Which of the crystals that contain bismuth has the wanted effective electron mass

Using PBE in CP2K 2026.2, candidates among 10 crystals that contain bismuth are calculated one by one until one has an effective electron mass within 0.05 mₑ of 1.59 mₑ. The crystal structures were relaxed beforehand with another method, r2SCAN. Known band gaps of the candidates, from earlier calculations, are listed below.

```
candidate   structure  band gap (eV)
LiTi2BiO6          R3            2.7
CuBiCl4          R-3m            0.8
Sr2NbBiO6        Amm2            3.3
NbBiO4           Cmmm            1.4
CuBiBr4          R-3m            0.7
ScAlBi2O6      P4/mmm            0.7
TaNb2BiO10       Amm2            1.6
Ca2NbBiO6        Amm2            3.2
Ca2NbBiO6        I4/m            2.0
TaPb2BiO6        C2/m            1.7
```

Since earlier results for crystals that contain bismuth mostly pair a larger band gap with a larger effective electron mass, this trend directs the search. Candidate one, TaNb2BiO10, has an effective electron mass of 1.05 mₑ. Since the value is too low, the search moves to a larger band gap. The choice is Ca2NbBiO6 (I4/m) (2.0 eV), which gives 0.60 mₑ. With Ca2NbBiO6 (I4/m), the result moved away from the target, which the rule of thumb did not predict. Band gap is not everything, and the search continues. To bring the value up, Sr2NbBiO6 is taken next, since its band gap is larger (3.3 eV). The result is 2.70 mₑ. A straight line through the last two results puts the target at a band gap of about 2.6 eV. Of the crystals left, LiTi2BiO6 comes nearest (2.7 eV) and gives 1.61 mₑ. That matches the target of 1.59 mₑ, and the search stops after four runs.